## Looking through crystals of space group R-3 for a target elastic constant C44

The goal here is to find, among 9 crystals of space group R-3, a crystal with an elastic constant C44 of 58.68 GPa, within 5.00 GPa. Each candidate is calculated separately with EAM in LAMMPS.

The table below collects the volume per atom of the candidates, taken from earlier calculations.

<table>
<tr><th>candidate</th><th>volume per atom (Å³)</th></tr>
<tr><td>Ag6Au</td><td>16.96</td></tr>
<tr><td>ZrTiTa12</td><td>18.28</td></tr>
<tr><td>Al6Ag</td><td>16.66</td></tr>
<tr><td>TiTa6</td><td>17.98</td></tr>
<tr><td>TaW6</td><td>16.10</td></tr>
<tr><td>Ta3Ni4</td><td>13.32</td></tr>
<tr><td>TaAl10Cu</td><td>16.43</td></tr>
<tr><td>WMo6</td><td>15.70</td></tr>
<tr><td>W6Mo</td><td>15.86</td></tr>
</table>

The choice of candidate is guided by earlier results for crystals of space group R-3, in which a larger volume per atom mostly came with a lower elastic constant C44.

The search starts with TaW6, which gives 137.93 GPa.

The value lies above the target. We therefore choose a crystal with a larger volume per atom, namely ZrTiTa12 (18.28 Å³), which gives 55.70 GPa.

This result meets the tolerance, so this crystal is the one we wanted.